The search covers 11 crystals of space group R3m that contain phosphorus and stops at one whose minimum direct gap is 0.48 eV, within 0.07 eV. Calculations use LDA in Quantum ESPRESSO 7.5, one candidate per run.

Earlier calculations give the volume per atom of each candidate, listed below.

\begin{tabular}{lr}
\hline
candidate & volume per atom (Å³) \\
\hline
Ga4AsP3 & 20.184 \\
Al5As3P2 & 21.411 \\
GaAlP2 & 20.013 \\
Al4SbAs2P & 23.177 \\
Al2SbP & 23.991 \\
Al4AsP3 & 20.600 \\
GePbAsP & 27.932 \\
Al3InP4 & 21.132 \\
Al3GaAs3P & 21.680 \\
AlGa3P4 & 19.705 \\
In4AsP3 & 25.335 \\
\hline
\end{tabular}

Earlier results for crystals of space group R3m that contain phosphorus show that those with a larger volume per atom mostly have a smaller minimum direct gap. The search uses this to choose the next candidate.

1. The search starts with Al4AsP3, which gives 2.12 eV.
2. With the value too high, In4AsP3 follows, with a larger volume per atom of 25.335 Å³. It yields 0.21 eV.
3. From the last two results, a linear estimate puts the target at about 24.666 Å³ in volume per atom. Among those left, Al2SbP is nearest at 23.991 Å³, and its result is 0.44 eV.

The result is close enough to the target, and the search stops at this crystal.